The aim here is to find the pressure at which the minimum direct gap of MgZrTiO5 (Cmc2_1) comes to 5.21 eV, within 0.01 eV. Each step is an HSE06 calculation run in VASP. The crystal structures had been relaxed beforehand with a different method, r2SCAN. Since calculations could be done at 0, 2, 4 and 8 GPa only, the question must be answered among these values.

We begin at 0 GPa and obtain 5.10 eV. The first run used a setting at the end of the available range, and its result was too low. Only settings on one side therefore remain, and the next to try is 4 GPa, which gives 5.16 eV. A straight line through the last two runs reaches the target at about 7.3 GPa. The nearest available setting is 8 GPa, which gives 5.21 eV. This is within the tolerance, so the search ends here.